We have 12 crystals that contain tungsten, and we want to find one with a density of states near the Fermi level of 0.48 states/eV per atom, within 0.01 states/eV per atom. The density of states near the Fermi level is calculated with PBEsol in VASP 6.6.1, one candidate at a time.

For each candidate, the mean nearest-neighbour distance is already known from earlier calculations. The table that follows lists them.

```
candidate,mean nearest-neighbour distance (Å)
WMo6 (R-3),2.7135
Ga3W2 (P4/m),2.5552
ZnAlW2 (P4/mmm),2.6678
ZnWO3 (R-3c),2.0032
WSiC2 (R3m),1.9271
NbWSi4 (P4/mmm),2.6344
CuW (Pmma),2.6171
CrWAsO (P4/nmm),2.2444
TaW2N3 (P-3m1),2.1788
IrW (Pmma),2.7140
RbW2O6 (Fm-3m),2.0330
TiWCN (R3m),2.1165
```

Among crystals that contain tungsten, a larger mean nearest-neighbour distance mostly goes together with a higher density of states near the Fermi level, as earlier results show. This gives us a useful hint for choosing the next candidate.

Our first choice is CuW, and the calculation gives 0.61 states/eV per atom.

Since the value exceeds the target, the next candidate should have a smaller mean nearest-neighbour distance. The calculation for CrWAsO, whose mean nearest-neighbour distance is 2.2444 Å, gives 0.29 states/eV per atom.

The last two results define a straight line, and that line meets the target at a mean nearest-neighbour distance of about 2.4657 Å. Of the remaining candidates, Ga3W2, with 2.5552 Å, is the best match. It gives 0.48 states/eV per atom.

That is within the tolerance, which means we have found the crystal we wanted.